For SrCaSi (Pnma), we vary the pressure until the density matches 2.87 g/cm³ to within 0.03 g/cm³, calculated with r2SCAN in the unnamed code. The accessible settings are restricted to 0, 2, 4 and 8 GPa.

Starting from 2 GPa, the calculation gives 2.99 g/cm³.

The value obtained so far is too high. It is known that pressure raises the density, so the search moves to 0 GPa and obtains 2.85 g/cm³. No further adjustment is required, as this result meets the tolerance.